This example searches 10 crystals of space group P-4m2 that contain carbon for a shear modulus of 72.05 GPa, within 8.00 GPa. Using VASP with PBE, we calculate the candidates one by one.

Earlier calculations already give the formation energy of each candidate, as listed in the table below.

| candidate | formation energy (eV/atom) |
|---|---|
| HfSiC2 | −0.017 |
| TaSiC2 | 0.179 |
| SiC3 | 0.403 |
| TiSiC2 | −0.071 |
| GeC3 | 0.830 |
| NbSiC2 | 0.204 |
| SnC3 | 1.450 |
| SiGeC6 | 0.620 |
| GeSiC2 | 0.059 |
| MoSiC2 | 0.386 |

The choice is guided by earlier results for crystals of space group P-4m2 that contain carbon. In these, a higher formation energy mostly comes with a higher shear modulus. We begin with HfSiC2. Its shear modulus comes out as 43.37 GPa. That is too low, so the next candidate should have a higher formation energy: TaSiC2, at 0.179 eV/atom. It gives 62.24 GPa. Joining the last two results with a straight line points to a formation energy near 0.281 eV/atom. The closest remaining candidate is NbSiC2, at 0.204 eV/atom, which yields 47.01 GPa. Here the result for NbSiC2 went the wrong way, against what the rule of thumb suggests. The formation energy is therefore not all that counts. We continue with the search. As the value falls short of the target, a crystal with a higher formation energy is chosen next. This is MoSiC2, at 0.386 eV/atom, and the result is 67.08 GPa. With this result the search ends: this crystal is the one that was looked for.